Among 13 crystals that contain carbon, I looked for one with a bulk modulus of 67 GPa (within 7 GPa), calculating candidates one by one with PET-MAD-S 1.6 in UPET.

Earlier calculations provide the formation energy for every candidate, as shown in the following table.

| candidate | structure | formation energy (eV/atom) |
|---|---|---|
| Ta2WCN2 | P3m1 | -0.873 |
| ZrTi2WC4 | I-4m2 | -0.764 |
| Si3C | P3m1 | 0.279 |
| AlWC2 | P3m1 | 0.182 |
| HfSiC2 | Pm | -0.294 |
| ZrTa5C6 | C2/m | -0.787 |
| TaWSiC | P3m1 | -0.265 |
| TaSi5C6 | P3m1 | -0.227 |
| Si3PbC4 | Cm | 0.326 |
| HfWCN | Pmn2_1 | -0.754 |
| Ge4Sn7C3 | R3m | 0.551 |
| Si5Ge4SnC2 | Cm | 0.224 |
| Ti3CN2 | Cmmm | -1.705 |

For crystals that contain carbon, previous results indicate that the formation energy and the bulk modulus tend to move in opposite directions: where the formation energy is higher, the bulk modulus is mostly lower. This informs the order of candidates. For the first candidate, AlWC2, the bulk modulus comes out as 159 GPa. The value is too high. Moving to a higher formation energy, the next candidate was Ge4Sn7C3, with 0.551 eV/atom, and it gave 67 GPa. The result agrees with 67 GPa, which identifies this crystal as the one sought.